Among 10 crystals that contain tantalum, the aim is a formation energy of -0.5142 eV/atom (tolerance 0.0400 eV/atom). Candidates are calculated one by one using PBEsol in GPAW 26.7.0. Previous calculations provide the following values of volume per atom for the candidates:

```
candidate	structure	volume per atom (Å³)
TaPt4Ge	P-6m2	15.68
Ta3Si5Ge	C2	14.61
ScTaO4	P2/c	11.57
TaW3	Fm-3m	16.08
HfTaVC3	P3m1	10.69
TiTaSi2Ge2	F222	14.89
TaWSi2	R-3m	16.07
Li2TiTa	Pmm2	16.82
Ta2Nb	P-3m1	17.63
Ti2TaAl2W3	C2	15.71
```

The choice of the next candidate follows a trend seen in earlier results for crystals that contain tantalum: a larger volume per atom mostly accompanies a higher formation energy.

The search begins with HfTaVC3. Its calculated formation energy is -0.6911 eV/atom.

The value is too low. Next comes ScTaO4, with a larger volume per atom of 11.57 Å³, giving -3.2468 eV/atom.

Contrary to the expected trend, ScTaO4 moves the result away from the target. The volume per atom is clearly not the whole story. Since the value lies below the target, we choose Li2TiTa, a crystal with a larger volume per atom (16.82 Å³). It returns 0.3487 eV/atom.

From a straight line through the latest two points, the target corresponds to a volume per atom of about 15.56 Å³. We calculate TaPt4Ge (15.68 Å³), the closest match, and obtain -0.3733 eV/atom.

To lower the result, the search moves to a smaller volume per atom with TiTaSi2Ge2 (14.89 Å³), which gives -0.5044 eV/atom.

The search concludes with this crystal, which matches the target.